Which crystal, of 12 crystals of three elements, reaches a mean nearest-neighbour distance of 2.9386 Å, within 0.0500 Å? Candidates are calculated singly with r2SCAN in VASP.

The table lists the known mean atomic mass for each candidate.

```
candidate         structure  mean atomic mass (u)
LiMg2Ag3              P-3m1                  63.2
CsCdP                P4/nmm                  92.1
Ti3NbSi8               Amm2                  38.4
ZrGe2O6                C222                  36.9
Co6NiRh                Pmm2                  64.4
Sn8SeS7                P2/m                  78.3
PbClF              P6_3/mmc                  87.2
NaHS                 P2_1/m                  18.7
Ga4InSb5                 Cm                 100.3
TaSiC2                  R3m                  58.3
KGeI3      cubic perovskite                  98.5
Co2NiS4              spinel                  43.5
```

In earlier results for crystals of three elements, mean atomic mass and mean nearest-neighbour distance mostly rise together. A candidate with a higher mean atomic mass is therefore expected to have a larger mean nearest-neighbour distance. The first candidate is NaHS, with a mean nearest-neighbour distance of 1.7662 Å. The last result is too low. A higher mean atomic mass points to Sn8SeS7 (78.3 u), which gives 2.9036 Å. The result lies within the tolerance, so this is the crystal being sought.